### Which strain along [100] under uniaxial stress gives Na3Bi2 (C2/c) the wanted uniaxial stress

For Na3Bi2 (C2/c), the strain along [100] under uniaxial stress giving a uniaxial stress of −0.4 GPa within 0.1 GPa is sought by calculation (PBEsol, VASP). Only the following settings are open for runs: -2.4, -1.2, +1.2 and +2.4 %.

Initial setting +2.4 %. Result: 0.6 GPa. With the value too high, +1.2 % is taken next, since more stretching needs more tensile stress. Obtained: 0.3 GPa. A linear estimate gives about −1.6 %. Run at −1.2 %, nearest possible: −0.3 GPa. The target was −0.4 GPa, and this result is within tolerance. Done.